The question is which of 9 crystals of space group Pmm2 reaches a minimum direct gap of 2.84 eV, within 0.07 eV. I compute the candidates one by one with PBEsol in VASP.

For each candidate, the volume per atom is available from earlier calculations:

```
candidate     volume per atom (Å³)
Al3InP4                       21.6
KLaHf2O6                      13.6
YAgSO                         17.9
Zr3TiO8                       10.8
Al3InAs4                      24.1
Al4As3P                       22.3
ZnBeTeSe                      22.2
Al3InN4                       11.6
Cs2Pb2Br3Cl3                  38.1
```

Earlier results for crystals of space group Pmm2 show that those with a larger volume per atom mostly have a smaller minimum direct gap. I used this to choose among the candidates. I start with Cs2Pb2Br3Cl3, whose minimum direct gap comes out at 1.69 eV. Since the value is below the target, I choose Al3InAs4, whose volume per atom is smaller at 24.1 Å³. Its result is 1.17 eV. Contrary to the rule of thumb, Al3InAs4 took the value further from the target. The volume per atom clearly does not decide everything, and I go on. Since the value is below the target, I choose Zr3TiO8, whose volume per atom is smaller at 10.8 Å³. Its result is 2.82 eV. This is the crystal I was looking for.